Among 11 crystals that contain titanium, we look for a basal-plane phonon-limited resistivity at 300 K of 43.82 μΩ cm, within 1.00 μΩ cm. One candidate at a time, r2SCAN calculations in the unnamed code give the basal-plane phonon-limited resistivity at 300 K. Earlier calculations give the Drude plasma energy for every candidate, as the following table shows.

| candidate | structure | Drude plasma energy (eV) |
|---|---|---|
| TiNb2N3 | P-6m2 | 2.7 |
| HfTiSi | P4/nmm | 3.9 |
| TiNbAl2 | I4/mmm | 4.7 |
| Ti2AlW | P4/mmm | 4.1 |
| TiTaCN | R3m | 6.8 |
| TiAlMo2 | P4/mmm | 4.5 |
| TiAl2Co | P4/mmm | 4.6 |
| Ti2C | R-3m | 3.8 |
| Zr2TiAl | P4/mmm | 4.7 |
| Ti3N2 | R-3m | 2.8 |
| Hf2TiC3 | I4/mmm | 3.3 |

Earlier results for crystals that contain titanium show that those with a higher Drude plasma energy mostly have a lower basal-plane phonon-limited resistivity at 300 K. We use this to guide the choice. First comes TiAlMo2, with a result of 40.40 μΩ cm. Since the value is too low, we try Ti2AlW, which has a lower Drude plasma energy (4.1 eV). It gives 21.83 μΩ cm. The result for Ti2AlW moves away from the target, against the rule of thumb, so the Drude plasma energy does not decide everything. Since the value is too low, we try TiNb2N3, which has a lower Drude plasma energy (2.7 eV). It gives 43.41 μΩ cm. This crystal matches the target of 43.82 μΩ cm, and the search ends.